The question is which of 12 crystals that contain magnesium reaches a formation energy of -1.765 eV/atom, within 0.080 eV/atom. Candidates are calculated one after another using MACE-MPA-0+D3(BJ) in MACE 0.3.16. Earlier calculations give the mean nearest-neighbour distance of every candidate:

```
candidate   structure  mean nearest-neighbour distance (Å)
MgZnSe2           R3m                               2.4938
Mg2GeO4         I-42d                               1.8319
Mg2ScGa3O8         Cm                               1.9529
MgZnCd2Te4         Cm                               2.7378
Mg2Zn3HgO6         C2                               1.9971
CaMg2Hg3O6       C2/m                               2.0487
CaMg2I6          C2/m                               2.9428
MgAg2GeS4        Ama2                               2.3214
MgCdTe2          P3m1                               2.7969
MgZnO2            R3m                               1.9807
MgCdSe2           R3m                               2.5877
Mg4ZnO5        I4/mmm                               2.1025
```

The choice follows earlier results for crystals that contain magnesium: those with a larger mean nearest-neighbour distance mostly have a higher formation energy as well.

A first calculation for CaMg2I6 gives -1.589 eV/atom. The value lies above the target. A smaller mean nearest-neighbour distance is called for, and MgCdTe2, at 2.7969 Å, gives -0.580 eV/atom. Contrary to the rule of thumb, MgCdTe2 moved away from the target, so the mean nearest-neighbour distance is not all that matters. The search continues. Since the value is too high, MgAg2GeS4 is tried next for its smaller mean nearest-neighbour distance of 2.3214 Å. It gives -0.586 eV/atom. Since the value is too high, Mg2GeO4 is tried next for its smaller mean nearest-neighbour distance of 1.8319 Å. It gives -2.510 eV/atom. A linear estimate from the last two results points to a mean nearest-neighbour distance near 2.0214 Å. The closest remaining candidate is Mg2Zn3HgO6, at 1.9971 Å, which gives -1.778 eV/atom. Close enough to -1.765 eV/atom, so this crystal is the one looked for.